Calculations with r2SCAN+D3(BJ) in VASP 6.6.1 are used to determine the biaxial strain in the (0001) plane at which BiSe (P-3m1) reaches a mean nearest-neighbour distance of 2.9320 Å, allowing a deviation of 0.0009 Å. Calculations are available only at -1, -0.5, 0, +0.5 and +1 %, so the answer can be given only in terms of these settings.

Starting at 0 %, the first run returns 2.9234 Å.

The value obtained so far is too low, and since stretching a crystal usually moves its atoms apart, the next run was placed at +0.5 %, which gave 2.9278 Å.

A linear estimate from the two latest runs gives about +0.98 % for the target, and the nearest available setting, +1 %, produces 2.9321 Å.

Since this agrees with the target of 2.9320 Å within the tolerance, no further runs are needed.